Calculations with rigid-ion Morse in LAMMPS are used to find at which pressure the maximum zone-centre phonon frequency without LO shift of Mg2GeSnO6 (R3) equals 814.4 cm⁻¹, within 2.0 cm⁻¹. Calculations are available only at 0, 2, 4 and 8 GPa.

Starting at 0 GPa, the result is 805.1 cm⁻¹.

The search began at the end of the range of settings, where the result came out too low. This leaves settings on one side only. With 2 GPa the calculation gives 815.4 cm⁻¹.

The target is reached within the tolerance, and the search finishes here.